Using PBE in SIESTA, we calculated the band gap for one candidate at a time in order to find which of 10 crystals of space group Pnma reaches 2.418 eV within 0.200 eV. Structural relaxation had been performed separately, using PBEsol, before the properties were calculated.

The following table gives the known mean atomic mass of each candidate.

| candidate | mean atomic mass (u) |
|---|---|
| CrInO3 | 42.96 |
| PdGe | 89.53 |
| BaZrS3 | 64.95 |
| LiMgPO4 | 18.03 |
| La2TiO5 | 50.71 |
| CdCO3 | 34.48 |
| SrZnO2 | 46.25 |
| Al2SiO5 | 20.26 |
| FeB | 33.33 |
| MnAs | 64.93 |

The selection relied on a trend seen in earlier results for crystals of space group Pnma, in which a higher mean atomic mass usually accompanies a smaller band gap. The search started with Al2SiO5, yielding 5.086 eV. To lower the value, a candidate with a higher mean atomic mass was selected. SrZnO2, with 46.25 u, gave 2.381 eV. As the value lies within the tolerance, this is the crystal sought, found after two runs.